The task is to find out at which biaxial strain in the (0001) plane the in-plane stress of WMoN2 (P3m1) equals 10.371 GPa, within 1.000 GPa, using calculations with PBE in the unnamed plane-wave code. Only the settings -2, -1, +1 and +2 % can be used for the runs, so we have to pick from this list.

The calculation at +1 % comes first and gives 5.696 GPa. So far the value is too low. Here some physics helps: more stretching needs more tensile stress. Following that, we try +2 % and get 10.652 GPa. Good, that lies within the tolerance of the target value. The search ends here. Interpolating between the runs, the value would be exactly 10.371 GPa at about +1.94 %.